Finding the thickness of a film with (110) faces that sets the band gap of MgSiN2 (I-42d)

Which thickness of a film with (110) faces brings the band gap of MgSiN2 (I-42d) to 3.59 eV within 0.03 eV? Runs with HSE06@PBE in GPAW answer this. The relaxed structures come from PBE. We can only run the calculations at 4.9, 6.5, 8.2 and 9.8 Å.

First run: 4.9 Å, giving 3.21 eV.

The first run used an end setting and gave a value that was too low. Only settings on one side remain. The next is 6.5 Å, which gives 3.58 eV.

This lies within the tolerance of the target. The search took two runs.